Finding a match in maximum gap near the Fermi level among point defects in crystals that contain aluminium

The question is which of 14 point defects in crystals that contain aluminium has a maximum gap near the Fermi level of 0.71 eV, within 0.08 eV. I calculated the maximum gap near the Fermi level with r2SCAN in VASP 6.6.1, one candidate at a time. These are the distance to the site's neighbours values from earlier calculations, one per candidate:

```
candidate,crystal structure,defect,mean distance to neighbours (Å)
AlGa5N6,P31m,16.7% C,1.964
AlSb,Pa-3,"Cd-doped, cell of 32 atoms",2.828
Al7Sb6As,R3m,3.57% Zn,2.624
Al2Ga3As5,R3m,"P-doped, cell of 30 atoms",2.385
Al3GaAs2P2,Pm,"Pb-doped, cell of 32 atoms",2.711
InAlSb2,R3m,"25% Cd, −1% biaxial strain in the (0001) plane",2.761
Al3GaIn2Sb6,Cm,16.7% Te,2.863
GaAlN2,R-3m,12.5% Ge,2.120
Al3InSb2AsP,Pmm2,"Si-doped, cell of 32 atoms",2.477
Al3GaP4,Pmn2_1,8.33% Sn,2.566
AlGa4As5,Imm2,"Ge-doped, cell of 30 atoms",2.512
InAlN2,P3m1,"O-doped, cell of 36 atoms",2.113
AlN,rock salt,"Zn-doped, cell of 32 atoms",2.101
Y2AlGaN4,P2/m,"Pb-doped, cell of 32 atoms",2.391
```

Among point defects in crystals that contain aluminium, the earlier data show distance to the site's neighbours and maximum gap near the Fermi level mostly moving in opposite directions: a larger distance to the site's neighbours usually means a smaller maximum gap near the Fermi level. The choice of candidates follows that. Starting with Cd-doped AlSb, the calculated maximum gap near the Fermi level is 0.23 eV. Since the result is below the target, I picked a crystal with a smaller distance to the site's neighbours, Pb-doped Al3GaAs2P2 with 2.711 Å, and got 0.74 eV. This crystal fits 0.71 eV, which means the search is over after two runs.